Which of the crystals of space group Amm2 that contain sulfur has the wanted density

Task: among 13 crystals of space group Amm2 that contain sulfur, find one with a density of 11.2 g/cm³, within 0.2 g/cm³. The density is calculated one candidate at a time with PBEsol in VASP.

Known in advance, the mean atomic mass of each candidate is listed below:

| candidate | mean atomic mass (u) |
|---|---|
| Mg2ZnCdSeS3 | 50.2 |
| Ta3CS2 | 103.2 |
| Na2LiS3 | 24.8 |
| RbNbS3 | 54.9 |
| CaCdS2O8 | 28.7 |
| Cd3HgTeSeS2 | 101.1 |
| Zn3CdSeS3 | 60.5 |
| ZrTiSe3S | 68.0 |
| Mg3CdS4 | 39.2 |
| Mg2Cd2SeS3 | 56.1 |
| Zn4TeSeS2 | 66.5 |
| Cs5KS6 | 74.7 |
| RuPbSO3 | 64.7 |

Earlier results for crystals of space group Amm2 that contain sulfur show that a higher mean atomic mass mostly goes with a higher density. This guides the choice. A first run on RbNbS3 returns a density of 3.9 g/cm³. To bring the value up, the next candidate has a higher mean atomic mass: Cd3HgTeSeS2 (101.1 u). It returns 6.0 g/cm³. Too low. A crystal with a higher mean atomic mass comes next: Ta3CS2, at 103.2 u. It gives 11.2 g/cm³. The search ends here, after three runs. This crystal is the one sought.